We have been working through 10 crystals of space group P6_3mc to find one with a band gap of 3.2 eV, within 0.1 eV, by calculating the band gap of each candidate in turn with WC in FLEUR. We took the crystal structures as relaxed earlier with PBE. For each candidate we already had the mean atomic mass, as shown in the following table.

| candidate | mean atomic mass (u) |
|---|---|
| SnC | 65.4 |
| MgSe | 51.6 |
| MgHgPtSi | 112.0 |
| MgHgTe2 | 120.0 |
| ZnS | 48.7 |
| HgS | 116.3 |
| MgS | 28.2 |
| CdS | 72.2 |
| TaC | 96.5 |
| WSiC2 | 59.0 |

Within crystals of space group P6_3mc, earlier results show the mean atomic mass and the band gap moving in opposite directions for the most part, with a higher mean atomic mass mostly meaning a smaller band gap, and this informed the order of the search. The search opened with CdS, which gave 0.9 eV. Since the value lay below the target, the next candidate was MgS, which has a lower mean atomic mass of 28.2 u, and its calculation returned 3.2 eV. The search therefore stopped with this crystal as the one being looked for.